# Target density of InGaZnO4 (R3m) and the corresponding share of Ga replaced by Al

For InGaZnO4 (R3m), the share of Ga replaced by Al that brings the density to 5.961 g/cm³ within 0.030 g/cm³ was sought through calculations with PBEsol in VASP 6.6.1. The settings available for the runs are limited to 0, 33.3, 66.7 and 100 %.

The calculation at 33.3 %, the first of the series, gave 6.156 g/cm³.

As the value was too high and the direction of change was not yet known, a second run was made at 66.7 %. It gave 5.943 g/cm³.

The search was concluded at 66.7 %, where 5.943 g/cm³ meets the target, after two runs.